Finding the share of Co replaced by Ni that gives Al3Co2 (P-3m1) a chosen lattice parameter a

The aim is a lattice parameter a of 4.030 Å for Al3Co2 (P-3m1), within 0.001 Å, and the setting to vary is the share of Co replaced by Ni. Each run is a PET-OMat-S calculation in UPET 0.3.1. I can only run the calculation at 0, 33.3, 50, 83.3 and 100 %, so I will restrict the search to these settings.

At 0 % I obtain 4.016 Å. My first run used a setting at one end of the range, and the value came out too low. That leaves settings on one side only, so I try 33.3 % next, which gives 4.017 Å. The value moved towards the target without reaching it, so I go further, to 83.3 %. It gives 4.030 Å. This is close enough to the target of 4.030 Å, and the search ends after three runs.